# Finding the biaxial strain in the (10-10) plane at which VSi2 (P6_422) reaches a target volume per atom

Here the biaxial strain in the (10-10) plane is varied until the volume per atom of VSi2 (P6_422) comes to 12.21 Å³, allowing 0.04 Å³ either way. Each run is an r2SCAN calculation in the unnamed plane-wave code. Runs can be set up at -4.5, -3, -1.5 and 0 %, but not at any setting other than these.

I started at 0 %, which gives 12.49 Å³.

The value so far is too high. Since stretching a crystal usually gives it more volume, the next setting to try is -1.5 %, which gives 12.19 Å³.

That falls within the tolerance around the target, which ends the search.